Crystals that contain zinc with a target minimum direct gap: a computational search

A crystal with a minimum direct gap of 1.8 eV within 0.1 eV is sought among 8 crystals that contain zinc. The calculations, performed one candidate at a time, employ LDA in SIESTA.

The following table gives the volume per atom of the candidates, taken from previous calculations.

| candidate | structure | volume per atom (Å³) |
|---|---|---|
| MgZn3O4 | Cm | 11.44 |
| MgZr4ZnO10 | Amm2 | 13.16 |
| Zn2AsI | R3m | 25.79 |
| Mg2ZnAsP | P3m1 | 18.58 |
| ZnInAsTe | R3m | 27.85 |
| MgZnSn4O10 | Amm2 | 13.05 |
| Ba2ZnN2 | I4/mmm | 21.19 |
| CaZn2As2 | P-3m1 | 19.73 |

The choice of the next candidate is informed by earlier results for crystals that contain zinc, in which the minimum direct gap tends to be smaller where the volume per atom is larger.

Calculation of the minimum direct gap of Ba2ZnN2, the first candidate, gives 0.4 eV. This result is too low, so a crystal with a smaller volume per atom is chosen next: MgZr4ZnO10, with a volume per atom of 13.16 Å³. It gives 4.3 eV. A linear estimate places the target at a volume per atom of about 18.31 Å³. Among the candidates still available, Mg2ZnAsP (18.58 Å³) lies nearest and returns 1.1 eV. After three runs, no crystal satisfying the criterion was identified. The closest result is 1.1 eV for Mg2ZnAsP. According to the guiding rule and the data collected, the sought crystal should exhibit a volume per atom between 13.16 Å³ and 18.58 Å³, and none of the candidates not yet examined lies there.